The question is which of 13 crystals that contain chromium has a maximum atomic spin moment of 1.8 μB, within 0.1 μB. The maximum atomic spin moment is calculated with PBE in VASP 6.6.1, one candidate at a time. Earlier calculations give the mean nearest-neighbour distance for each candidate, as shown below.

| candidate | structure | mean nearest-neighbour distance (Å) |
|---|---|---|
| Cr2MoO9 | P4/mmm | 1.830 |
| SrCaCrBiSe6 | F-43m | 2.729 |
| CrB2 | P6/mmm | 1.901 |
| LaNdCrGa6 | F-43m | 2.685 |
| V3CrO8 | C2/m | 1.908 |
| KLaCrO4 | I4mm | 2.096 |
| Cr3GeO8 | Pmmm | 1.908 |
| TiCrO3 | R32 | 1.990 |
| VCrAs2 | P-3m1 | 2.520 |
| CrSb2 | Pnnm | 2.723 |
| CrO2 | P4_2nm | 1.884 |
| Cr3FeCo2O8 | R-3m | 1.972 |
| ZrCrAgSe4 | P2/m | 2.633 |

Earlier results for crystals that contain chromium show that those with a larger mean nearest-neighbour distance mostly have a larger maximum atomic spin moment, and this trend guided the choice. The search begins with CrSb2, which gives 2.9 μB. This is too high, so a crystal with a smaller mean nearest-neighbour distance is taken next: KLaCrO4, with a mean nearest-neighbour distance of 2.096 Å. It gives 1.9 μB. This crystal is therefore the one that was sought, and the search ended there.